### Finding a target formation energy among crystals that contain indium

A formation energy of −0.22 eV/atom, within 0.04 eV/atom, is looked for among 12 crystals that contain indium. Candidates are calculated singly with PET-OMAD-S in UPET 0.3.1.

The mean atomic mass is already known for each candidate and is listed below.

<table>
<tr><th>candidate</th><th>structure</th><th>mean atomic mass (u)</th></tr>
<tr><td>ScInN2</td><td>P4/mmm</td><td>46.9</td></tr>
<tr><td>ScAl2InN4</td><td>Cm</td><td>33.7</td></tr>
<tr><td>AlIn2N3</td><td>Cmc2_1</td><td>49.8</td></tr>
<tr><td>GaIn6Sb7</td><td>R3m</td><td>115.1</td></tr>
<tr><td>ScGaIn2N4</td><td>Cm</td><td>50.0</td></tr>
<tr><td>In2SiS</td><td>R3m</td><td>72.4</td></tr>
<tr><td>Al2In3N5</td><td>Cm</td><td>46.8</td></tr>
<tr><td>In2B3As2P3</td><td>R3m</td><td>50.5</td></tr>
<tr><td>In3AsN2</td><td>I-4m2</td><td>74.6</td></tr>
<tr><td>Ga3InP4</td><td>P-43m</td><td>56.0</td></tr>
<tr><td>InAu2Bi3</td><td>P4/mmm</td><td>189.3</td></tr>
<tr><td>AlIn5Sb6</td><td>P3m1</td><td>111.0</td></tr>
</table>

Earlier results for crystals that contain indium show that those with a higher mean atomic mass mostly have a higher formation energy. This was used to guide the choice of candidates. A first calculation for Al2In3N5 yields −0.56 eV/atom. With the result below the target, In3AsN2 is calculated next, as its mean atomic mass of 74.6 u is higher. This yields 0.07 eV/atom. The linear estimate from the last two results is a mean atomic mass of about 61.8 u. The remaining candidate nearest to that is Ga3InP4, at 56.0 u, and it gave −0.33 eV/atom. Since the value is too low, a higher mean atomic mass is looked for. In2SiS (72.4 u) is chosen and gives −0.09 eV/atom. Search outcome: no match. According to the guiding rule and the values computed so far, the wanted crystal should have a mean atomic mass in the range 56.0 u to 72.4 u. No candidate left untested falls within this range. The closest value, −0.33 eV/atom, was given by Ga3InP4.